Finding the share of Ge replaced by Sn that gives SiGe3S8 (C2) the wanted mean nearest-neighbour distance

We searched for the share of Ge replaced by Sn that brings the mean nearest-neighbour distance of SiGe3S8 (C2) to 2.3233 Å within 0.0050 Å, calculating each setting with PBE in SIESTA. Calculations are available only at 0, 33.3, 66.7 and 100 %, so the answer is limited to these settings.

The search began at 0 %, where the value is 2.2222 Å. With the first run at an extreme setting giving too low a value, there was only one way to go, and 33.3 % was run next, giving 2.2425 Å. The change was in the right direction but too small, and the next run, at 66.7 %, goes further. It gives 2.2556 Å. Since the value moved toward the target without reaching it, we went on to 100 %, which yields 2.3268 Å. The result falls within the tolerance, so no further runs are needed. In total the search took four runs. To reach exactly 2.3233 Å, the interpolated setting would be about 98.4 %.